# A target shear modulus among crystals that contain silicon

This workflow searches 11 crystals that contain silicon for one whose shear modulus equals 152.90 GPa to within 4.00 GPa, calculating candidates one after another with SevenNet-0 in SevenNet.

As a starting point, the workflow draws on earlier calculations of the volume per atom, listed here for every candidate.

\begin{tabular}{lr}
\hline
candidate & volume per atom (Å³) \\
\hline
SiGeO4 (Cmmm) & 8.865 \\
ZrSi2GeO8 (C2/m) & 9.638 \\
Ni4Pt2Si5Ge (Pm) & 13.079 \\
La3Si2N3O4 (I-4m2) & 12.026 \\
Hf4Ni4Si3Pb (P-43m) & 17.183 \\
Mg4SiSnO8 (C2/m) & 10.967 \\
TaVSi4 (C2/m) & 13.893 \\
VNiRu2Si2 (Pmc2\_1) & 12.756 \\
ZnCo2Si (P4/mmm) & 11.365 \\
LuScSi2O7 (C2) & 12.239 \\
PdPtSi2 (Pmn2\_1) & 15.241 \\
\hline
\end{tabular}

Since, among crystals that contain silicon, the shear modulus has mostly been lower where the volume per atom is larger, the workflow takes this into account when choosing the next candidate.

The search starts with ZrSi2GeO8, and the calculation gives 126.20 GPa. The result falls short of the target, so the search moves to SiGeO4, whose volume per atom of 8.865 Å³ is smaller. It gives 153.78 GPa. The result matches the target of 152.90 GPa within the tolerance, so the search stops with this crystal.